At which pressure does the band gap of CsGaO2 (Fd-3m) come to 3.5 eV, within 0.1 eV? We determine this with PBEsol in ABINIT 10.8.3. The available settings are 0, 5, 10 and 15 GPa, and no others.

The first run, at 0 GPa, gives 3.1 eV. A first result below the target at the outermost setting leaves only one direction open. The search therefore turns to 10 GPa and finds 3.9 eV. A straight line through the last two runs reaches the target at about 5.0 GPa. The nearest available setting is 5 GPa, and it gives 3.5 eV. The result meets the target within the tolerance, and the search stops after three runs.